**Search over the thickness of a film with (10-10) faces for a target work function of CuAuSb2 (P-3m1)**

For CuAuSb2 (P-3m1), the thickness of a film with (10-10) faces giving a work function of 4.25 eV (within 0.01 eV) is determined by a series of PBE runs in VASP. No settings other than 3.8, 7.5, 11.3 and 15.1 Å were considered in the runs.

A first run at 11.3 Å gives 4.34 eV. The value exceeds the target, but the direction of change cannot be told from a single run. A further run at 15.1 Å gives 4.35 eV. The change moved the value away from the target. A run on the other side, at 7.5 Å, gives 4.25 eV. The target is thus met within the tolerance after three runs.